The goal is an effective electron mass of 0.58 mₑ, within 0.02 mₑ, among 10 crystals that contain beryllium. Each candidate is calculated in turn, using r2SCAN in VASP 6.6.1. Earlier calculations give the minimum direct gap of each candidate, listed below.

```
candidate           minimum direct gap (eV)
ZnBeSn2As4 (I-4)                      0.788
Zn3Be2Se4S (R3m)                      2.639
ZnBeSn2As4 (I-42m)                    0.591
BeO (P4_2/mnm)                        8.078
Zn3Be2HgS6 (P3m1)                     1.347
BeS (P4_2/mnm)                        4.391
La2BeSb2S (P-6m2)                     0.759
BeAl2P2S (P-6m2)                      1.353
BeSe (P4_2/mnm)                       3.876
Zn3BeS4 (P3m1)                        3.218
```

Among crystals that contain beryllium, a larger minimum direct gap has mostly gone with a larger effective electron mass in earlier results, and the search uses this as a guide.

The first candidate is ZnBeSn2As4 (I-42m), with an effective electron mass of 0.13 mₑ. Since the result falls short, the next pick has a larger minimum direct gap: BeO at 8.078 eV, yielding 0.58 mₑ. That matches the target of 0.58 mₑ, and the search among crystals stops here.